Task: find which of 9 crystals of space group P3m1 that contain sulfur has a band gap of 0.81 eV, within 0.10 eV. Band gap is calculated one candidate at a time with PBE in FLEUR. The calculations used structures previously relaxed with PBEsol. Each candidate's mean atomic mass is known in advance:

```
candidate  mean atomic mass (u)
MgZn6HgS8                    55
ZnCdHg2S4                    88
Cd2SeS                       84
HgPb2SeS2                   126
Zn4TeS3                      61
Mg2SeS                       40
CdPb2SeS2                   112
Zn3BeS4                      42
ZnPb2SeS2                   104
```

For crystals of space group P3m1 that contain sulfur, earlier results link a higher mean atomic mass to a smaller band gap in most cases. This trend guides which candidate comes next.

1. The first candidate is HgPb2SeS2, with a band gap of 0.24 eV.
2. The value is too low. ZnPb2SeS2, whose mean atomic mass is lower at 104 u, gives 0.00 eV.
3. The rule of thumb fails for ZnPb2SeS2: its result is further from the target. Factors besides mean atomic mass play a part. To raise the value, Cd2SeS (mean atomic mass 84 u, so lower) is tried: 0.79 eV.

With this result inside the tolerance, this crystal is the answer. The search ends.